This section follows a search for the pressure at which the density of TiAl (P4/mmm) equals 4.47 g/cm³ within 0.04 g/cm³, using r2SCAN in the unnamed code. It is worth keeping in mind that the runs are limited to a fixed set of settings, namely -2, 0, 0.9, 2.1, 4.5, 9, 15, 22.5 and 30 GPa.

At 2.1 GPa, the starting point, the result is 3.94 g/cm³.

Our current result is too low. We know from physics that pressure raises the density. This points to 4.5 GPa as the next setting, and the calculation gives 4.01 g/cm³.

Drawing a straight line through the last two results, we expect the target near 20.27 GPa. We run the closest available setting, 22.5 GPa, and obtain 4.46 g/cm³.

This agrees with the target within the tolerance, which concludes the search.